At which biaxial strain in the (0001) plane does the density of Mg4Zn4Se3S5 (R3m) reach 3.46 g/cm³, within 0.01 g/cm³? Calculations with SevenNet-0 in SevenNet 0.13.0 answer this. Only the values -3, -2, -1 and 0 % can be sampled in the calculations.

We start at 0 %. The result is 3.42 g/cm³. The last value was too low. It is known that stretching a crystal usually lowers its density. This points to -2 % as the next setting. The run gave 3.51 g/cm³. The last two runs, joined by a straight line, point to about -0.9 %. At -1 %, the nearest available setting, the result is 3.46 g/cm³. This value is close enough to the target. The search is complete after three runs.